**Search among sheets that contain aluminium for a crystal with a given band gap**

Which of 11 sheets that contain aluminium has a band gap of 3.36 eV within 0.06 eV? The band gap is calculated with r2SCAN in the unnamed code, one candidate at a time. Values of mean nearest-neighbour distance for all candidates, taken from earlier calculations, are as follows.

| candidate | mean nearest-neighbour distance (Å) |
|---|---|
| Al2TeSe | 2.554 |
| Al4TeSeS2 | 2.381 |
| AlGaTe2 | 2.580 |
| AlCl3 | 2.327 |
| GaAl3N4 | 1.798 |
| Al4Ga2Se3S3 | 2.371 |
| Al2GaIn3Se6 | 2.547 |
| Al6Se5S | 2.416 |
| GaAlN2 | 1.803 |
| Al7GaTe2Se2S4 | 2.378 |
| AlGaIn2Se4 | 2.550 |

Earlier results for sheets that contain aluminium show that those with a larger mean nearest-neighbour distance mostly have a smaller band gap, which guides the choice.

First, Al7GaTe2Se2S4 is calculated, giving 1.83 eV. Being too low, the result calls for a smaller mean nearest-neighbour distance. GaAl3N4, with 1.798 Å, gives 3.34 eV. It is thus the crystal sought, identified after two runs.